The question here is which pressure brings the minimum direct gap of SiS2 (P3_221) to 2.291 eV, with a tolerance of 0.020 eV. The runs were done with PBEsol in VASP. We can run the calculations at 0, 1.5, 3 and 4.5 GPa, and at no other settings.

Starting at 0 GPa, we get 2.437 eV. Starting from an extreme setting gave a value that is too high. That leaves settings on one side only, and the next run, with 1.5 GPa, gives 2.291 eV. The result lies within the tolerance, and the search is done after two runs.